Using CP2K 2026.2 at the PBE+D3(BJ) level, we search for the biaxial strain in the (110) plane at which the volume per atom of SiC (zinc blende) equals 10.323 Å³ within 0.030 Å³. In the present work, only the settings 0, +0.75, +1.5 and +2.25 % were accessible to calculation.

We begin at 0 %, which gives 10.245 Å³. The value obtained so far is too low. Since stretching a crystal usually gives it more volume, the next run used +1.5 %, which gave 10.516 Å³. A linear estimate from the last two runs gives about +0.43 %. The nearest setting that can be used is +0.75 %, yielding 10.379 Å³. With the target of 10.323 Å³ falling between the results for 0 % and +0.75 %, and no further setting available between them, the search ends without a result inside the tolerance. The nearest value, 10.379 Å³, is obtained for +0.75 %. By linear interpolation, the target would correspond to approximately +0.44 %.